Using PET-OMAD-S in UPET, we work through 11 crystals that contain silver, one at a time, in search of a mean nearest-neighbour distance of 2.9807 Å within 0.0300 Å.

Each candidate comes with a known mean atomic mass, collected in the table below.

```
candidate	mean atomic mass (u)
Mg4AgAu3Sb4 (P-43m)	106.9
InAg3 (Cu3Au type)	109.6
In2Ag3Au (P-6m2)	125.0
GaAg (CsCl type)	88.8
AgBiTe2 (R-3m)	143.0
Cu4Ag2AuSn (P3m1)	98.2
AgSbO3 (R-3)	55.5
Ag2AuSb2 (Aea2)	131.2
TiZnCuAgS4 (I-4)	51.6
NaAgTe (P4/nmm)	86.2
Al2CuAgS4 (I-4)	44.2
```

Among crystals that contain silver, a higher mean atomic mass mostly goes with a larger mean nearest-neighbour distance, according to earlier results. The search uses this to pick the next candidate. For the first candidate, TiZnCuAgS4, the calculation yields 2.2997 Å. The value falls short of the target, so we move to In2Ag3Au, whose mean atomic mass of 125.0 u is higher. It gives 2.7668 Å. To bring the result up, we take a crystal with a higher mean atomic mass, namely AgBiTe2 at 143.0 u. Its result is 3.0004 Å. The result matches the target within the tolerance, which identifies this crystal as the one sought.